Aim: to find which of 8 crystals of space group I-42m that contain arsenic has an effective hole mass of 0.219 mₑ, within 0.008 mₑ. The effective hole mass is calculated with r2SCAN in GPAW 26.7.0, one candidate at a time.

The band gap of each candidate is known from earlier calculations and is listed below.

\begin{tabular}{lr}
\hline
candidate & band gap (eV) \\
\hline
Ga2CdSiAs4 & 0.80 \\
Al4Sb3As & 1.43 \\
BeCdSn2As4 & 0.31 \\
Ga2CdGeAs4 & 0.45 \\
Al4As3P & 1.73 \\
Na4Zn3HgAs4 & 0.48 \\
In4As3P & 0.33 \\
Na3AsS4 & 2.69 \\
\hline
\end{tabular}

The choice is guided by earlier results for crystals of space group I-42m that contain arsenic: in most of them, a larger band gap is accompanied by a larger effective hole mass. The first candidate is In4As3P, and its effective hole mass comes out at 0.062 mₑ. Since the value lies below the target, Na4Zn3HgAs4 is chosen for its larger band gap of 0.48 eV. Its result is 0.159 mₑ. This is too low, so a crystal with a larger band gap is taken next: Al4Sb3As, with 1.43 eV. It gives 0.216 mₑ. The result matches the target of 0.219 mₑ, so this crystal is the one looked for, found after three runs.